At what biaxial strain in the (110) plane does the Fermi velocity of GePb (zinc blende) come to 7.3 ×10⁵ m/s (within 0.1 ×10⁵ m/s)? To find out, we ran revPBE calculations in ABINIT. The crystal structures had been relaxed with PBE before these calculations. The available settings are 0, +0.75, +1.5 and +2.25 %, and no others can be run.

At 0 %, the first calculation gives 7.8 ×10⁵ m/s. With the first run at one end of the range and its value too high, the remaining choices all lie on one side. Running +1.5 % gives 7.5 ×10⁵ m/s. A straight line through the last two runs reaches the target at about +2.50 %. The nearest available setting is +2.25 %, which gives 7.3 ×10⁵ m/s. This is close enough to the target of 7.3 ×10⁵ m/s, which ends the search after three runs.

The table below collects every run from this page, in the order they were made.

```
strain (%)  mean Fermi velocity (×10⁵ m/s)
0                                      7.8
1.5                                    7.5
2.25                                   7.3
```